# Target mean nearest-neighbour distance for CO2 (P3_221): search over pressure

For CO2 (P3_221), the pressure giving a mean nearest-neighbour distance of 1.388 Å within 0.001 Å is located by calculations with SevenNet-l3i5+D3(BJ) in SevenNet. Runs can be performed at 0, 2.5, 5, 7.5 and 10 GPa, and at no other setting.

The search starts at 0 GPa, with a result of 1.397 Å. It is known that pressure usually brings the atoms closer together. As the value was too high, the search moved to 2.5 GPa, and the result was 1.394 Å.

Linear estimation from the last two runs places the target near 7.5 GPa. The closest available setting, 7.5 GPa, gives 1.388 Å. This lies within the tolerance of the target value, and the search ends here.